**Finding the biaxial strain in the (0001) plane at which LiCd5O3F5 (R3m) reaches a target strain normal to the plane**

We determine at what biaxial strain in the (0001) plane the strain normal to the plane of LiCd5O3F5 (R3m) comes to -0.524 % within a tolerance of 0.100 %. The calculations are carried out with SevenNet-l3i5+D3(BJ) in SevenNet. The setup permits computations at -1, -0.5, +0.5 and +1 %, and no further settings are included in the series.

The first run, at +1 %, gives -1.109 %. As the current result is too low and a crystal that is stretched in a plane usually gets thinner across it, the search continues on the side this indicates, with -0.5 %. That run gives 0.560 %. Fitting a straight line to the last two results suggests a setting of about +0.47 %. The run at +0.5 %, which is closest to this estimate, gives -0.558 %. With this value inside the tolerance, the search is complete after three runs.